### Search over biaxial strain in the (0001) plane for a set mean nearest-neighbour distance in Hf3Al4C6 (R-3m)

PBEsol calculations in the unnamed plane-wave code are used to find the biaxial strain in the (0001) plane that gives Hf3Al4C6 (R-3m) a mean nearest-neighbour distance of 2.109 Å. A result within 0.001 Å counts as a match. No setting other than -0.75, 0, +0.75 and +1.5 % is open for a run.

The first calculation is done at −0.75 %. It gives 2.099 Å. The last result was too low. The choice of the next setting follows from the fact that stretching a crystal usually moves its atoms apart. That setting is +0.75 %. It yields 2.117 Å.

A straight line through the last two runs reaches the target at about +0.08 %. The nearest available setting is 0 %. It gives 2.109 Å. The search ends here, after three runs. The result is within the tolerance.

The complete set of runs is tabulated here in sequence.

| strain (%) | mean nearest-neighbour distance (Å) |
|---|---|
| −0.75 | 2.099 |
| 0.75 | 2.117 |
| 0 | 2.109 |